# Screening crystals of space group I-43m that contain arsenic by lattice parameter a

This part records a search among 10 crystals of space group I-43m that contain arsenic for a lattice parameter a of 10.55 Å, within 0.03 Å. Each candidate was calculated on its own with PBE in VASP.

The mean atomic mass of each candidate was already known. I list it below.

```
candidate     mean atomic mass (u)
Ni3Ge5As6                    70.63
Ca3Ni4As4                    59.52
Sm6Co6As17                   87.22
Tb6Ni6As17                   88.95
Ni3Si3Ge2As6                 61.08
La6Ni6As17                   84.80
Cd2Ni3Si3As6                 66.76
Dy6Fe6As12P5                 81.52
Ni3Pd2Si3As6                 65.91
La6Co6As17                   84.85
```

Among crystals of space group I-43m that contain arsenic, the earlier calculations mostly pair a higher mean atomic mass with a larger lattice parameter a. I applied this rule only to crystals of space group I-43m that contain arsenic when choosing the next candidate.

1. I calculated Ni3Pd2Si3As6 first. The result was 9.97 Å.
2. Since the result was too low, the next candidate needed a higher mean atomic mass. I chose Ni3Ge5As6, with 70.63 u, and got 10.19 Å.
3. A straight line through the last two results puts the target at a mean atomic mass of about 78.35 u. Of the candidates left, Dy6Fe6As12P5 comes nearest with 81.52 u, and it gave 10.34 Å.
4. Too low. I picked La6Ni6As17 next, with a higher mean atomic mass of 84.80 u, and obtained 10.66 Å.

The search ended with no crystal found. From the rule I followed and the values collected so far, I expected the mean atomic mass of the wanted crystal to fall between 81.52 u and 84.80 u. No candidate left untried has a mean atomic mass in that interval. Of the crystals I did compute, La6Ni6As17 came closest, with 10.66 Å.